Matching a target formation energy among crystals that contain indium

The aim was to find which of 13 crystals that contain indium had a formation energy of −0.40 eV/atom, within 0.09 eV/atom. The formation energy was calculated with SevenNet-l3i5 in SevenNet, one candidate at a time. The following table gives the volume per atom of the candidates, as found in earlier calculations.

| candidate | structure | volume per atom (Å³) |
|---|---|---|
| InCuO2 | R3m | 14.27 |
| YSc4AlIn2N8 | Pm | 12.02 |
| AlGaIn2P4 | Cm | 23.53 |
| In2SbP | R3m | 31.60 |
| Sc4InN5 | C2/m | 11.82 |
| In2Pt10SeC | Pmmm | 16.18 |
| Na2InH4ClO4 | P4/nmm | 13.73 |
| Li2LuInO4 | I-4m2 | 11.60 |
| GaIn2Te2Se | P3m1 | 27.99 |
| Y2ScInN4 | R-3m | 13.51 |
| CsHf2InO6 | P4/mmm | 14.34 |
| MgIn2N2 | R-3m | 14.95 |
| YScInN3 | P3m1 | 13.14 |

Among crystals that contain indium, a larger volume per atom had mostly gone with a higher formation energy in earlier results, and the candidates were chosen accordingly.

The first candidate was Na2InH4ClO4, with a formation energy of −1.34 eV/atom. This was too low, so a crystal with a larger volume per atom came next: AlGaIn2P4, with 23.53 Å³. It gave −0.38 eV/atom. This crystal was the one sought, and no further candidates were examined.